A work function of 4.201 eV, within 0.080 eV, is looked for among 12 films that contain iodine. Candidates are calculated singly with PBEsol in VASP 6.6.1.

From earlier calculations, the following values of mean nearest-neighbour distance are available for the candidates:

\begin{tabular}{lrrr}
\hline
candidate & crystal structure & film & mean nearest-neighbour distance (Å) \\
\hline
SrZrPI(11-20) & R3m & 6.0 Å & 2.744 \\
Au4IN(100) & I-4m2 & 14.4 Å & 2.188 \\
FeBiI(100) & Pmn2\_1 & 3.7 Å & 2.500 \\
Al2Sn2IBrN4(100) & – & 7 Å, I at the surface & 2.021 \\
Cu2IN(100) & C2 & 9.4 Å & 1.983 \\
CoNiSbI(11-20) & P3m1 & 7.8 Å & 2.477 \\
La2Ni2I(11-20) & P-6m2 & 8.1 Å & 2.698 \\
SbTe2I(001) & Pmma & 11.3 Å & 2.904 \\
ScCu2IN2(11-20) & P-6m2 & 8.1 Å & 2.080 \\
InAg2IN2(100) & I-4m2 & 4.3 Å & 2.230 \\
Y3Si2I(11-20) & P-3m1 & 6.2 Å & 2.839 \\
YTi2S4I(101) & P4/mmm & 4.1 Å & 2.393 \\
\hline
\end{tabular}

Among films that contain iodine, a larger mean nearest-neighbour distance has mostly been found together with a smaller work function in earlier results. The choice of the next candidate was guided by this.

For InAg2IN2(100), the first candidate, a work function of 4.815 eV is calculated.

Since the value is too high, a larger mean nearest-neighbour distance is looked for. CoNiSbI(11-20) (2.477 Å) is chosen and gives 4.399 eV.

Following a straight line through the last two results, a mean nearest-neighbour distance of about 2.595 Å should fit. FeBiI(100), with 2.500 Å, is the nearest remaining and gives 4.174 eV.

With this, the sought crystal is found, and no further candidates were calculated.